Calculations with EAM in LAMMPS are used to find, among 11 films that contain copper, a crystal whose surface energy equals 1.82 J/m² to within 0.03 J/m². Only one candidate is calculated at a time.

Earlier calculations provide the mean nearest-neighbour distance of every candidate, as summarised in the table below.

| candidate | crystal structure | film | mean nearest-neighbour distance (Å) |
|---|---|---|---|
| CoCuAg2(110) | P4mm | 3.8 Å | 2.53 |
| NiCu5(010) | C2/m | 3.8 Å | 2.52 |
| Al3Cu(11-20) | R-3m | 8.5 Å | 2.59 |
| AlCu3(111) | Cu3Au type | 8.5 Å | 2.55 |
| Cu9Au2Pt(0001) | P-3m1 | 12.8 Å | 2.58 |
| NiCu(100) | C2/m | 13.6 Å | 2.49 |
| Cu3Au(111) | Cu3Au type | 8.8 Å | 2.57 |
| CuAg(110) | P4/nmm | 4.0 Å | 2.54 |
| AlCuAg(11-20) | R3m | 5.7 Å | 2.59 |
| Al2Cu3(001) | C2/m | 12.9 Å | 2.51 |
| Al4Cu(110) | I4/mmm | 8.0 Å | 2.62 |

The choice of the next candidate was guided by earlier results for films that contain copper, according to which the surface energy mostly falls as the mean nearest-neighbour distance rises.

The first candidate is AlCu3(111), for which a surface energy of 1.39 J/m² is obtained. This result is too low, so a crystal with a smaller mean nearest-neighbour distance is taken next: NiCu(100), with a mean nearest-neighbour distance of 2.49 Å. It gives 1.86 J/m². From a linear estimate, a mean nearest-neighbour distance of about 2.50 Å is expected to give the target. The calculation is therefore performed for Al2Cu3(001) (2.51 Å), the closest remaining candidate, giving 1.56 J/m². A mean nearest-neighbour distance between 2.49 Å and 2.51 Å is indicated by the search rule together with the results obtained so far. Since no untried candidate has a mean nearest-neighbour distance within these bounds, no further calculations were carried out. The closest result, 1.86 J/m², was obtained for NiCu(100).